Tuning the lattice parameter c of Na2MgC2O6 (R-3) by varying the pressure

The question was at which pressure Na2MgC2O6 (R-3) would have a lattice parameter c of 15.7671 Å, to within 0.0300 Å. Calculations with r2SCAN in the unnamed code were used to answer it. Calculations could be done only for the settings 0, 2.5, 5 and 7.5 GPa, and no values between or beyond these were available.

At 0 GPa, the first calculation gave 16.2449 Å. At this point the value was too high. From physics, pressure usually shortens the lattice parameters. Following this, 2.5 GPa was run next and gave 15.9783 Å.

From a straight line through the two most recent runs, the target lay at about 4.5 GPa. The next run was made at 5 GPa, the nearest available setting, and gave 15.7551 Å. The result was within the tolerance, and the search ended here after three runs.